The question for this part of the work was at what biaxial strain in the (001) plane the mean nearest-neighbour distance of Y3Au3Sb4 (I-43d) comes to 2.8589 Å, within 0.0010 Å. We answered it with PET-MAD-S 1.6 calculations in UPET. The set of settings we were able to run comprises -2.4, -1.2, 0, +1.2 and +2.4 % and nothing else.

At −2.4 %, the first calculation returned 2.8213 Å. The value obtained so far was too low, and since stretching a crystal usually moves its atoms apart, the search moved to 0 %, which gave 2.8550 Å. The last step went in the right direction but not far enough, so we continued further to +1.2 %, which gave 2.8583 Å. This lies within the tolerance, so the search ended here after three runs.